# Biaxial strain in its plane needed for a chosen maximum zone-centre phonon frequency without LO shift in B2PN (single layer)

Question: at which biaxial strain in its plane does the maximum zone-centre phonon frequency without LO shift of B2PN (single layer) reach 1387.71 cm⁻¹, within 10.00 cm⁻¹? We answer this with PBEsol calculations in VASP. Runs can be done at -3, -1.5, 0, +1.5 and +3 % and nowhere else. Any answer has to come from one of these settings.

Run 1 is at +1.5 % and gives 1181.20 cm⁻¹. The result lies below the target. A second run at 0 % should show the direction. It gives 1245.20 cm⁻¹. Drawing a straight line through the last two results gives about −3.3 %. The next run is at −3 %, the nearest option. The result is 1385.01 cm⁻¹. We have our setting. −3 % yields 1385.01 cm⁻¹, within range of 1387.71 cm⁻¹, after three runs.